The pressure required for a target band gap of MgZnCd2Te4 (Pm)

For MgZnCd2Te4 (Pm), the pressure is sought at which the band gap comes to 1.022 eV within 0.020 eV. The runs use AM05 in Quantum ESPRESSO. The crystal structures were relaxed with r2SCAN beforehand. Calculations are available only at the following settings: 0, 1.5, 3, 4.5 and 6 GPa.

Starting at 0 GPa, the value comes out as 0.970 eV.

Since the first run sat at the edge of the available settings and fell short, the next run uses 3 GPa from the remaining side. The result is 1.144 eV.

Drawing a straight line through the last two results puts the target near 0.9 GPa. At 1.5 GPa, the nearest setting, the value is 1.063 eV.

The search ends without a setting that meets the target. The settings 0 GPa and 1.5 GPa are adjacent, and their results enclose 1.022 eV, yet both lie outside the tolerance. Of the two, 1.5 GPa comes closest with 1.063 eV. Interpolating linearly gives about 0.8 GPa.